**Finding the biaxial strain in the (001) plane at which Fe2Co2NiPt (Amm2) reaches a target volume per atom**

Target: a volume per atom of 12.340 Å³ for Fe2Co2NiPt (Amm2), with a tolerance of 0.009 Å³. We vary the biaxial strain in the (001) plane and calculate each case with MACE-MPA-0 in MACE 0.3.16. Only -2, -1, 0, +1 and +2 % are possible settings for a run here.

Starting from 0 %, we obtain 12.225 Å³. So far the result is too low. The physics helps here: stretching a crystal usually gives it more volume. Following that, we run +2 % and obtain 12.344 Å³. That lands within the tolerance around the target 12.340 Å³, and we stop. If we interpolate, the exact value 12.340 Å³ falls at roughly +1.93 %.